This entry tracks the search for the pressure that brings the lattice parameter a of C (diamond) to 3.504 Å, within 0.002 Å, using PBEsol calculations in Quantum ESPRESSO 7.5. We only have calculations at 0, 5, 10, 15 and 20 GPa, so those are the settings to choose from.

The first run, at 0 GPa, gives 3.554 Å. So far the result is too high. We know that pressure usually shortens the lattice parameters, so the search moves to 5 GPa. That run gives 3.541 Å. Drawing a straight line through the last two results puts the target near 19.2 GPa. The nearest setting we can use is 20 GPa, with a result of 3.505 Å. That is within the tolerance, so the search stops here.

Below is every run from this entry, sorted by when it was made.

```
pressure (GPa)  a (Å)
0               3.554
5               3.541
20              3.505
```